Among 13 crystals of three elements, which one has a minimum direct gap of 5.3 eV, within 0.1 eV? HSE06 calculations in VASP are run for one candidate at a time. The crystal structures come from an earlier relaxation with r2SCAN.

The mean atomic mass is known for all candidates and is given here.

```
candidate     structure  mean atomic mass (u)
NaSrAs     half-Heusler                 61.84
Ge2SiN4             R3m                 32.77
Tl3AsS3             R3m                112.03
ScTaO4            P-4m2                 48.32
YAgO2          P6_3/mmc                 57.19
Cs3BiBr6          Fm-3m                108.71
SrPbTe2            R-3m                137.50
W2MoO9             Cmmm                 50.64
ScNbO4            P-4m2                 33.64
HfTi3O8            C2/m                 37.51
Al4GeO8            C2/m                 23.73
NbCu3Se4          I-42m                 74.93
Zn4BeSe5            I-4                 66.54
```

For crystals of three elements, earlier results indicate that the minimum direct gap is mostly smaller where the mean atomic mass is higher. The search uses this to decide which candidate to try.

1. NbCu3Se4 is calculated first. It gives 1.2 eV.
2. Too low. Next is a crystal with a lower mean atomic mass, Al4GeO8 at 23.73 u. Result: 6.0 eV.
3. By a straight line through the two latest results, the target lies near a mean atomic mass of 31.20 u. Ge2SiN4 is closest among the rest, at 32.77 u, and gives 3.3 eV.

No match found. Going by the results so far and the search rule, the wanted crystal should have a mean atomic mass from 23.73 u to 32.77 u. No untried candidate has a mean atomic mass in this range. The closest result was 6.0 eV, for Al4GeO8.